This search looks for the biaxial strain in the (0001) plane at which the volume per atom of VMo3S8 (P-6m2) equals 15.837 Å³, to within 0.060 Å³. All runs are done with PBE+D3(BJ) in VASP. A run can be set up at -4.5, -3, -1.5 and 0 %, but not at any other setting.

Starting at 0 %, the calculation gives 17.063 Å³. The current result is too high, and stretching a crystal usually gives it more volume. The search therefore continues with −3 %, which gives 16.242 Å³.

A straight line through the last two points crosses the target at about −4.5 %. Of the available settings, −4.5 % is nearest. It gives 15.834 Å³. At −4.5 % the 15.837 Å³ target is reached, with 15.834 Å³. That took three runs.